Matching a wanted mean nearest-neighbour distance within a set of crystals of two elements

We looked for a crystal with a mean nearest-neighbour distance of 2.7848 Å, within 0.0300 Å, among 11 crystals of two elements. Each candidate was calculated in turn with LDA in CP2K. The values of the mean atomic mass, known in advance for each candidate, are collected below.

| candidate | structure | mean atomic mass (u) |
|---|---|---|
| CdS | P6_3mc | 72.23 |
| VBr2 | CdI2 type | 70.25 |
| NiGe2 | fluorite | 67.98 |
| Ge3N4 | Fd-3m | 39.13 |
| AgSn | NiAs type | 113.29 |
| Y2Se3 | R-3m | 82.95 |
| In4O3 | P2_1/m | 72.47 |
| InTe | C2/m | 121.21 |
| FeSb | NiAs type | 88.80 |
| Sn2C | Imma | 83.14 |
| Si7Pb | Amm2 | 50.47 |

The selection was guided by earlier results for crystals of two elements, in which the mean nearest-neighbour distance was mostly larger where the mean atomic mass was higher.

1. A first calculation, for FeSb, gave a mean nearest-neighbour distance of 2.5258 Å.
2. As the value was below the target, AgSn was calculated next, having a higher mean atomic mass, 113.29 u. It gave 2.7880 Å.

With this, the crystal in question had been found, and the search concluded.